### A crystal with a set maximum zone-centre phonon frequency without LO shift, chosen from crystals of three elements

The maximum zone-centre phonon frequency without LO shift of 13 crystals of three elements is calculated one by one with MACE-MPA-0 in MACE until one comes within 20 cm⁻¹ of 343 cm⁻¹. Earlier calculations provide the mean nearest-neighbour distance for every candidate, as listed in the table.

| candidate | structure | mean nearest-neighbour distance (Å) |
|---|---|---|
| In5SbP4 | I-4 | 2.609 |
| NaAuO2 | P-3m1 | 2.322 |
| ZnSnO3 | Cm | 1.988 |
| Zr2CO | R-3m | 2.306 |
| GaIn2Te3 | C2/m | 3.059 |
| Ni3Pd3Sn2 | Pmm2 | 2.671 |
| Ti2W3Si4 | C2/m | 2.589 |
| Ni3Cu3Sb2 | P-4m2 | 2.673 |
| TlGeN2 | P6_3/mmc | 1.921 |
| Zn3SnO4 | P3m1 | 2.039 |
| Mg2AgAu | P4/mmm | 2.869 |
| AlGaBi2 | P3m1 | 2.773 |
| Ta3CrC2 | P6_3/mmc | 2.290 |

Since earlier results for crystals of three elements show that those with a larger mean nearest-neighbour distance mostly have a lower maximum zone-centre phonon frequency without LO shift, the mean nearest-neighbour distance of each candidate offered a guide to where its maximum zone-centre phonon frequency without LO shift would lie.

Starting with Ni3Pd3Sn2, the calculation gives 210 cm⁻¹.

With the value too low, a candidate with a smaller mean nearest-neighbour distance follows. NaAuO2, whose mean nearest-neighbour distance is 2.322 Å, gives 345 cm⁻¹.

With this, the search has found the crystal it was looking for after two runs.